# Locating a crystal of specified ionisation energy among films that contain nitrogen

The task is to find, among 13 films that contain nitrogen, one with an ionisation energy of 5.6 eV to within 0.1 eV. Candidates are calculated one by one with revPBE in SIESTA 5.4.2. Before these calculations, the structures were relaxed with PBEsol.

Earlier calculations give the band gap of every candidate, as set out in the following table.

```
candidate        crystal structure                    film  band gap (eV)
GaAlN2(11-20)                 P3m1                   9.4 Å           2.48
ScAlN2(010)                   C2/m                   7.6 Å           0.70
ScN(110)                 rock salt                   9.5 Å           0.41
Sc3AlIn2N6(100)               C2/m                  14.3 Å           0.45
ScInN2(110)                 P4/mmm                   4.6 Å           0.19
YScInN3(001)                     –  10 Å, Y at the surface           0.70
ScAlInN3(11-20)               P3m1                   7.8 Å           0.39
In2AsN(11-20)                 P3m1                   7.7 Å           0.49
Na2LiN3O6(010)                Imm2                  10.3 Å           2.38
B2PN(11-20)                   P3m1                   8.6 Å           0.85
Mg2SiSnN4(100)                 I-4                  11.8 Å           0.20
NaLiAsPN4(100)                 I-4                  12.4 Å           1.19
BN(110)                          –   8 Å, B at the surface           2.48
```

Among films that contain nitrogen, a larger band gap has mostly gone with a higher ionisation energy in earlier results, and the choice is guided by this.

The first calculation, for B2PN(11-20), yields 4.5 eV.

With the result below the target, NaLiAsPN4(100) follows, having a band gap of 1.19 eV, which is larger. Its result is 4.2 eV.

Against expectation, the result for NaLiAsPN4(100) is further off, and the band gap alone cannot be relied upon. With the result below the target, GaAlN2(11-20) follows, having a band gap of 2.48 eV, which is larger. Its result is 5.6 eV.

The result falls within the tolerance of the target, so this is the crystal being sought.